Films with (110) faces: identification of a crystal with a target electron affinity

This section searches 10 films with (110) faces for an electron affinity of 0.83 eV, within 0.10 eV. Calculations are done individually with VASP 6.6.1, using LAK. All calculations used geometries relaxed beforehand with PBEsol.

Values of band gap for each candidate, from earlier calculations, are listed below.

| candidate | crystal structure | film | band gap (eV) |
|---|---|---|---|
| LiI(110) | rock salt | 4.2 Å | 4.26 |
| Si4AsN3O2(110) | – | 9 Å, As at the surface | 1.11 |
| SiSn(110) | zinc blende | 8.5 Å, H-capped | 1.75 |
| TiSiO4(110) | Imm2 | 9.7 Å | 1.00 |
| HgSe(110) | – | 9 Å, Se at the surface | 0.87 |
| InN(110) | – | 11 Å, In at the surface | 0.68 |
| In2O3(110) | C2/m | 9.5 Å | 1.50 |
| Pb2SeS(110) | P4/mmm | 12.0 Å | 1.55 |
| Si4SbN3O2(110) | – | 9 Å, Sb at the surface | 0.84 |
| LiH(110) | rock salt | 9.9 Å | 3.71 |

In earlier results for films with (110) faces, band gap and electron affinity mostly change in opposite directions. Candidates are chosen accordingly.

For SiSn(110), the first candidate, the calculated electron affinity is 3.06 eV. Above target. Next is LiH(110), with a larger band gap (3.71 eV). Result: 0.88 eV. This crystal is the one sought, and the search ends.